## Films with (11-20) faces: search for a crystal with the required electron affinity

Calculations with HSE06 in VASP were run one candidate at a time to find which of 11 films with (11-20) faces gives an electron affinity of 3.76 eV within 0.05 eV. All calculations used structures previously relaxed at the PBEsol level. The band gap of each candidate was already known from earlier calculations and is listed below.

```
candidate          crystal structure    film  band gap (eV)
Al2BiAs(11-20)                  P3m1   6.4 Å          0.761
Zn2CdTe2Se(11-20)               P3m1   4.3 Å          3.141
Zn2TeSe(11-20)                  P3m1   6.2 Å          3.005
PbS(11-20)                 NiAs type  12.2 Å          1.165
MgSnCS(11-20)                    R3m   3.8 Å          1.631
RbLaS2(11-20)                   R-3m   8.5 Å          3.476
GaInAs2(11-20)                  P3m1   8.3 Å          1.933
Cd2SeS(11-20)                   P3m1  10.5 Å          2.518
GaBP2(11-20)                    P3m1   7.0 Å          1.634
MgTiIn2N4(11-20)               P-6m2   8.8 Å          1.223
Cd2HgTe2Se(11-20)               P3m1   4.5 Å          2.452
```

Among films with (11-20) faces, earlier data showed band gap and electron affinity mostly moving in opposite directions: a larger band gap usually meant a smaller electron affinity. Candidates were picked accordingly.

1. The search started with Cd2HgTe2Se(11-20), which gave 3.34 eV.
2. With the result too low, the search moved to a smaller band gap: GaInAs2(11-20) (1.933 eV), which gave 3.56 eV.
3. A linear estimate from the last two results placed the target near a band gap of 1.461 eV. The closest remaining candidate, MgSnCS(11-20) at 1.631 eV, returned 4.05 eV.
4. A straight-line estimate through the two latest results pointed to a band gap near 1.810 eV. Among the candidates left, GaBP2(11-20) (1.634 eV) was closest. Its result was 3.93 eV.

The search was closed after four runs with no crystal found. The guiding rule and the results placed the required band gap between 1.634 eV and 1.933 eV. No remaining candidate had a band gap in that interval. The nearest value recorded was 3.93 eV, for GaBP2(11-20).